**Locating a target mean nearest-neighbour distance among crystals of two elements**

Calculations with r2SCAN in VASP, one candidate at a time, are to find which of 11 crystals of two elements has a mean nearest-neighbour distance of 2.53 Å within 0.04 Å. The candidates and their known mean atomic mass are these:

```
candidate           mean atomic mass (u)
Ta7Nb (Im-3m)                     169.94
PbO (rock salt)                   111.60
Cu6Ag (C2/m)                       69.88
Fe9Ni (P-6m2)                      56.13
Cs3Bi (Fm-3m)                     151.93
MnAg3 (Cu3Au type)                 94.64
TlBr (CsCl type)                  142.14
TaCu (P4/mmm)                     122.25
GaBi (CsCl type)                  139.35
Ta3Mo4 (C2/m)                     132.38
ZrF2 (I4/mmm)                      43.07
```

Among crystals of two elements, a higher mean atomic mass has mostly come with a larger mean nearest-neighbour distance in earlier results, which guides the selection.

The first candidate is GaBi, with a mean nearest-neighbour distance of 3.20 Å. Since the result is too high, MnAg3 is taken next, with its lower mean atomic mass of 94.64 u. It gives 2.89 Å. Too high. Moving to a lower mean atomic mass, the next candidate is Cu6Ag (69.88 u), which gives 2.52 Å. The crystal sought is thus found, its value meeting the target of 2.53 Å within the tolerance.